The question is at which pressure the elastic constant C11 of Pb (fcc) reaches 74.6 GPa, within 1.0 GPa. Calculations with PBEsol in Quantum ESPRESSO are used to answer it. No settings other than 0, 1, 2 and 4 GPa could be computed in this series.

The initial run at 1 GPa returned 60.6 GPa. The value falls short of the target, and one run alone does not indicate the direction. A second run at 0 GPa gave 55.6 GPa.

A linear estimate from the last two results places the target near 3.8 GPa. The run at 4 GPa, the closest setting available, gave 74.9 GPa. This result falls within the accepted tolerance around the target of 74.6 GPa. No further setting was tested.